Looking for the biaxial strain in the (0001) plane that puts the volume per atom of MoN (NiAs type) at 9.745 Å³ to within 0.030 Å³, using PBEsol calculations in VASP 6.6.1. The available settings are limited to -2, -1, 0, +1 and +2 %, and the answer must be sought among these.

The first run, at 0 %, gives 9.794 Å³. With the value too high and knowing that stretching a crystal usually gives it more volume, we step over to −2 %. That run gives 9.509 Å³. The results at −2 % and 0 % fall on either side of the target, so we picked −1 % in between: 9.654 Å³. No setting hits the target. −1 % and 0 % are neighbours and their results bracket 9.745 Å³, yet both miss the tolerance. Best of the two is 0 % with 9.794 Å³. Interpolating linearly, the target would be reached at about −0.4 %.